## Screening crystals that contain tin for a target minimum direct gap

Among 16 crystals that contain tin, we look for one with a minimum direct gap within 0.09 eV of 3.98 eV. Calculations with PBEsol in the unnamed code are run for one candidate at a time. The formation energy of the candidates, from earlier calculations, is as follows.

| candidate | formation energy (eV/atom) |
|---|---|
| HfSnO4 (P-42_1m) | -2.5926 |
| TiSnO4 (I-4m2) | -2.3604 |
| CdSnO3 (R32) | -1.4555 |
| Ca3SnSe4 (Pmmm) | -1.6263 |
| SnSiO4 (F-43m) | -2.0080 |
| ZrSnO3 (P4mm) | -2.4734 |
| SiSn3O8 (C2) | -1.8493 |
| Hf3SnO8 (P-43m) | -3.0560 |
| Zn4SiSnO8 (F-43m) | -1.7051 |
| SiSn6O8 (F-43m) | -1.6146 |
| SiGeSnCO8 (Imm2) | -1.5787 |
| BeAg2SnS4 (I-4) | -0.4648 |
| SiSnN2O (Cc) | -0.9808 |
| CaCu2SnSe3S (Cm) | -0.6462 |
| Na8Ti3SnO12 (C2) | -2.2823 |
| SiSn3O8 (C2/m) | -1.9293 |

Earlier results for crystals that contain tin show that those with a higher formation energy mostly have a smaller minimum direct gap. This guides the choice.

1. First, SiSn3O8 (C2) is calculated. The result is 2.06 eV.
2. The value falls short of the target, which points to a crystal with a lower formation energy. Hf3SnO8 has -3.0560 eV/atom, and its calculation gives 3.97 eV.

The search is therefore complete after two runs, and this crystal is the answer.